# Searching crystals that contain scandium for a target minimum direct gap

We search 11 crystals that contain scandium for one with a minimum direct gap of 2.781 eV, within 0.100 eV. Each candidate is calculated in turn with PBEsol in Quantum ESPRESSO.

From earlier calculations, the candidates have the following mean nearest-neighbour distances.

\begin{tabular}{lrr}
\hline
candidate & structure & mean nearest-neighbour distance (Å) \\
\hline
Na2ScAgF6 & Fm-3m & 2.2393 \\
KScZr2O6 & I-42m & 2.1553 \\
ScGaInN3 & I4mm & 2.1147 \\
Ca2ScNbO6 & P4/mmm & 2.0964 \\
La2YScO6 & Amm2 & 2.1940 \\
Sc4GaN5 & I4/m & 2.2007 \\
Sc3GaN4 & I4/mmm & 2.1946 \\
Y2ScInN4 & P2/m & 2.3279 \\
Ba2ScNbO6 & Fm-3m & 2.1868 \\
Sc2AlN3 & P3m1 & 1.9902 \\
ScAlO3 & Pnma & 1.9257 \\
\hline
\end{tabular}

Earlier results for crystals that contain scandium show that those with a larger mean nearest-neighbour distance mostly have a smaller minimum direct gap. This guides the choice of candidates.

The search begins with Sc4GaN5. Its calculated minimum direct gap is 1.327 eV. This is too low, so we go to a crystal with a smaller mean nearest-neighbour distance: Ca2ScNbO6, whose mean nearest-neighbour distance is 2.0964 Å. It gives 1.418 eV. That falls short. A crystal with a smaller mean nearest-neighbour distance is next, namely Sc2AlN3 at 1.9902 Å, giving 2.821 eV. This crystal is the one we were looking for.